Calculations with vdW-DF-C09 in SIESTA 5.4.2, carried out for one candidate at a time, are used to find which of 14 crystals that contain oxygen has an effective electron mass of 0.48 mₑ within 0.05 mₑ. Before these calculations, the structures had been relaxed using PBE. Values of minimum direct gap for the candidates, obtained in earlier calculations, are collected in the table below.

```
candidate	structure	minimum direct gap (eV)
AlInCu2O4	P-3m1	1.16
La2LuAlO6	Pm	3.93
MgZnCdO3	P3m1	0.54
KLiNb2O6	R3	2.55
Mg3CdO4	C2/m	2.54
Ba2ZrSnO6	P4/mmm	2.96
NaLiNb2O6	R3	3.14
La3BiCl4O4	I4mm	3.90
NaLaTi4Pb2O12	P-42m	1.78
La3LuCl4O4	I4mm	4.20
YNbO4	Cmmm	2.25
BaSc2SnO6	R32	1.22
Sr2ZrSnO6	Amm2	2.50
CsLiNb2O6	R3m	2.93
```

Earlier results for crystals that contain oxygen show that those with a larger minimum direct gap mostly have a larger effective electron mass. This trend guides the choice of candidates.

Calculated first, CsLiNb2O6 has an effective electron mass of 1.43 mₑ. This is too high, so a crystal with a smaller minimum direct gap is taken next: MgZnCdO3, whose minimum direct gap is 0.54 eV. It gives 0.16 mₑ. The last two results, taken on a straight line, point to a minimum direct gap of about 1.14 eV. The closest remaining crystal, AlInCu2O4 with 1.16 eV, gives 0.48 mₑ. With its result inside the tolerance, this crystal is the one sought, and no further candidates are examined.